Using PBE in the unnamed code, we determine at which biaxial strain in the (0001) plane the density of Si3Ge5 (P3m1) comes to 4.084 g/cm³, within 0.005 g/cm³. The data set covers the settings 0, +0.5, +1 and +1.5 % and no others.

Run one is made at 0 %. It gives 4.154 g/cm³.

The value so far is too high. Since stretching a crystal usually lowers its density, the next setting to try is +1 %, which gives 4.084 g/cm³. The value is within the tolerance, which completes the search after two runs.